Setting biaxial strain in the (111) plane to reach a chosen in-plane stress in MnNi2Sn (Heusler)

This brief records a search for the biaxial strain in the (111) plane that brings the in-plane stress of MnNi2Sn (Heusler) to −2.98 GPa, to within 0.50 GPa, using LDA as implemented in VASP. Calculations are available only at the following settings: -1.6, -0.8, +0.8 and +1.6 %.

A first calculation is made at +1.6 %, with the result 5.23 GPa.

At this stage the result is too high. It is known that more stretching needs more tensile stress. The search therefore moves to +0.8 %, where the value is 2.68 GPa.

On a linear estimate from the last two runs, about −0.98 % is required. The run at −0.8 %, closest to this, gives −2.76 GPa.

The target is thereby reached within the tolerance, which ends the search after a total of three runs.